We require a crystal, from 10 crystals of four elements, whose longitudinal speed of sound is 6.40 km/s (tolerance 0.10 km/s). Each candidate is calculated in turn with SevenNet 0.13.0 at the SevenNet-0 level. For guidance, the mean atomic mass of each candidate, already known, is tabulated below.

| candidate | structure | mean atomic mass (u) |
|---|---|---|
| ZnSnSbAs | I2_12_12_1 | 95.2 |
| Co3W3Si2Ge | P-62m | 95.2 |
| BaSr2Nb3O9 | P-3m1 | 49.0 |
| AlInCu2O4 | P-3m1 | 41.6 |
| V4Fe4BiSb3 | P-43m | 83.5 |
| Zr4Pt3RuSi4 | Pm | 97.0 |
| MnZnCo2F8 | Pm | 32.5 |
| Zn2Al3GaO8 | R-3m | 29.2 |
| LaNi2SiGe | I4mm | 71.4 |
| NiPtIr2Ge4 | Pm | 116.1 |

Among crystals of four elements, a higher mean atomic mass has generally gone with a lower longitudinal speed of sound in earlier results, and the search is steered accordingly.

Starting with V4Fe4BiSb3, the longitudinal speed of sound comes out at 3.94 km/s.

This is below the target, so a crystal with a lower mean atomic mass was chosen next: Zn2Al3GaO8, whose mean atomic mass is 29.2 u. It gives 7.76 km/s.

The last two results, joined by a straight line, point to a mean atomic mass of about 48.5 u. BaSr2Nb3O9, with 49.0 u, is the closest remaining candidate and gives 6.72 km/s.

Being too high, this points towards a higher mean atomic mass. The candidate LaNi2SiGe, with a mean atomic mass of 71.4 u, gives 4.79 km/s.

Outcome: no match found. The guiding rule, taken together with the results so far, places the mean atomic mass of the required crystal between 49.0 u and 71.4 u. No untried candidate lies in that interval. Closest result recorded: BaSr2Nb3O9, with 6.72 km/s.